**Picking one of the crystals that contain tin by its band gap**

Among 12 crystals that contain tin, I looked for one with a band gap of 2.258 eV to within 0.070 eV. The calculations were done with PBE0 in VASP, one candidate at a time. The structures used here come from an earlier relaxation with rev-vdW-DF2, not with the method used for these values.

For every candidate the mean atomic mass is already available, as shown in the following table.

| candidate | structure | mean atomic mass (u) |
|---|---|---|
| GeSn3S4 | Cm | 69.6 |
| SnPb4Se4S | I4mm | 129.5 |
| ZnSn3O4 | C2/m | 60.7 |
| ZrSnSe2S2 | P3m1 | 72.0 |
| Sn3Se5S | P3m1 | 87.0 |
| ZnSnO2 | P4mm | 54.0 |
| MgSn3O4 | R3m | 55.6 |
| CdSn3O4 | C2/m | 66.6 |
| MgSnO2 | P4/nmm | 43.8 |
| SnO | Pmn2_1 | 67.4 |
| ZnCd2Sn3O6 | P4mm | 61.9 |
| Sn5O6 | P2_1/c | 62.7 |

For crystals that contain tin, earlier results suggest that the mean atomic mass and the band gap mostly move in opposite directions: a higher mean atomic mass tends to mean a smaller band gap. I chose the candidates with this in mind.

1. The first calculation, for ZnSnO2, gave 3.100 eV.
2. That is too high, so the next candidate has a higher mean atomic mass: ZrSnSe2S2, with 72.0 u. It gave 1.810 eV.
3. A linear estimate from the last two results points to a mean atomic mass of about 65.7 u. I took CdSn3O4, the nearest of those left with 66.6 u, and got 2.286 eV.

That matches the target of 2.258 eV within the tolerance, so this is the crystal I was looking for. It took three runs to find it.